We determine the biaxial strain in the (001) plane for which the volume per atom of Fe (bcc) equals 11.68 Å³ within 0.02 Å³, and we do so by running EAM calculations in LAMMPS. The calculations are possible at -2, -1, 0, +1 and +2 % and at no other setting.

The search starts at +2 %, where the result is 11.96 Å³. So far the result is too high. We know that stretching a crystal usually gives it more volume. This points to +1 %, which yields 11.87 Å³. A straight line through the last two runs reaches the target at about -1.1 %. The nearest available setting is -1 %, which gives 11.68 Å³. This result, 11.68 Å³ at -1 %, lies close enough to 11.68 Å³, and we stop after three runs.